Which of the 13 crystals that contain selenium reaches a Young's modulus of 72.10 GPa, within 2.00 GPa, follows from calculations with Stillinger-Weber in LAMMPS, run for one candidate at a time. Earlier calculations give the mean nearest-neighbour distance of each candidate, as the following table lists.

```
candidate      structure  mean nearest-neighbour distance (Å)
Zn4CdSe3S2           R3m                               2.4143
Hg4Te3Se           I-42m                               2.7053
Zn4Te3Se           P-43m                               2.5430
Zn5SeS4             Imm2                               2.3575
Zn5CdTeSe3S2          Cm                               2.4376
Zn7Se2S5           I-4m2                               2.3681
Cd6Te2Se3S            Cm                               2.6166
Cd2Hg3Te4Se           Cm                               2.7332
Zn6Cd2SeS7            Cm                               2.3739
Cd3HgSe4           P-43m                               2.6223
ZnCd4HgTe3Se3         Cm                               2.6359
Zn2Hg2SeS3          Pmm2                               2.4232
Cd4Se3S            P-43m                               2.5736
```

The search relies on a trend from earlier results for crystals that contain selenium: where the mean nearest-neighbour distance is larger, the Young's modulus is mostly lower.

1. The search starts with Zn5CdTeSe3S2, whose Young's modulus comes out at 91.51 GPa.
2. That is too high, so the next candidate has a larger mean nearest-neighbour distance: Cd3HgSe4, with a mean nearest-neighbour distance of 2.6223 Å. It gives 71.01 GPa.

The crystal therefore fits the target, which ends the search.